This search covers 10 films that contain lithium. The target electron affinity is 4.329 eV, within 0.070 eV. Candidates are calculated one after the other with PBE in the unnamed code. Earlier calculations give the band gap of each candidate. The table lists them.

```
candidate,crystal structure,film,band gap (eV)
LiInSe2(010),Pna2_1,4.3 Å,2.207
LiLaTiO4(100),P4/nmm,9.4 Å,2.285
LiGaTe2(11-20),R3m,6.6 Å,1.125
SrLiSbS3(001),P2_1/c,12.1 Å,1.840
LiBr(001),rock salt,13.8 Å,4.858
LiMgP(10-10),P-62m,22.7 Å,0.370
Na3LiI4(10-10),R-3m,5.2 Å,3.053
Li2NbBiO6(11-20),R-3,7.9 Å,0.988
Li3AgBrCl3(100),I4mm,12.9 Å,2.586
LiNbO3(10-11),R-3,8.7 Å,3.679
```

Earlier results for films that contain lithium show a trend. Those with a larger band gap mostly have a smaller electron affinity. This guides the choice of candidates. The search starts with LiLaTiO4(100). Result: 2.675 eV. Below the target. Next candidate: Li2NbBiO6(11-20), with a smaller band gap of 0.988 eV. Result: 6.038 eV. A linear estimate places the target near a band gap of 1.647 eV. The next candidate is SrLiSbS3(001) (1.840 eV), the closest of those remaining, with a result of 3.171 eV. A straight line through the last two results puts the target at a band gap of about 1.496 eV. Closest among those left is LiGaTe2(11-20) (1.125 eV), which gives 4.296 eV. This crystal is the one sought. The search ends.